This entry tracks the search for the share of In replaced by Ga that brings the Young's modulus of InP (zinc blende) to 86.4 GPa, within 2.0 GPa, using MACE-MPA-0 calculations in MACE 0.3.16. Keep in mind that results exist only at 0, 25, 50, 75 and 100 %.

A first calculation at 50 % comes out at 93.5 GPa.
Too high so far. To see which way the value moves, we add a run at 75 %, which gives 103.0 GPa.
A linear estimate from the last two runs points to about 31 %. We use 25 %, the closest setting available, and get 81.8 GPa.
The search ends without a match. The target of 86.4 GPa falls between the results for 25 % and 50 %, two neighbouring settings, and neither comes close enough. The nearest is 25 % at 81.8 GPa, and a linear estimate puts the target at about 35 %.